Out of 9 crystals of three elements, I wanted one whose band gap came to 6.493 eV within 0.100 eV. I ran PBE+D3 calculations in Quantum ESPRESSO, one candidate after another. The crystal structures had been relaxed with PBEsol before these calculations.

The mean atomic mass of each candidate was already known and is listed below.

| candidate | mean atomic mass (u) |
|---|---|
| LiAlO2 (R-3m) | 16 |
| InAuTe2 (R-3m) | 142 |
| Cd2TeSe (P-4m2) | 108 |
| ZnCuAs (half-Heusler) | 68 |
| CuSbS2 (Pnma) | 62 |
| MgHg2Te3 (P3m1) | 135 |
| AlInO3 (R32) | 38 |
| In5As2P3 (R3m) | 82 |
| SiGeO4 (Cmmm) | 27 |

For crystals of three elements, a higher mean atomic mass had mostly gone with a smaller band gap in earlier results. I chose candidates with that in mind.

1. The search began with MgHg2Te3, for which I got 0.000 eV.
2. Since the value was too low, I went for LiAlO2, with a lower mean atomic mass of 16 u. It came out at 6.468 eV.

The result was within the tolerance, so the search among the crystals ended here after two runs.